Biaxial strain in the (001) plane as a means of setting the volume per atom of NiGe (Pnma)

At which biaxial strain in the (001) plane does the volume per atom of NiGe (Pnma) reach 13.02 Å³, within 0.02 Å³? This was determined by PBEsol calculations in VASP 6.6.1. Calculations are available only at -3.6, -2.4, -1.2 and 0 %.

The first run, at 0 %, gives 13.12 Å³.

The result up to this point is too high. Given that stretching a crystal usually gives it more volume, the setting -1.2 % is taken next, and it gives 13.01 Å³.

The result is within the tolerance, so no further runs are needed. The search required two runs in total.

By interpolation between the calculated points, the value 13.02 Å³ corresponds to approximately -1.09 %.